So, for ZrTe2 (CdI2 type), we're looking for the biaxial strain in the (0001) plane where the mean nearest-neighbour distance comes out at 2.894 Å, within 0.001 Å. Each run is a PBE+D3(BJ) calculation in GPAW. The runs available to us cover 0, +1, +2 and +3 %, and nothing in between.

Our first run is at 0 %, and it returns 2.881 Å.
With the value too low, and given that stretching a crystal usually moves its atoms apart, the next setting to try is +1 %. It gives 2.887 Å.
Drawing a straight line through these two points, the target falls at roughly +2.2 %. We go to +2 %, the closest setting we can use, and get 2.894 Å.
That is within the tolerance, so we stop.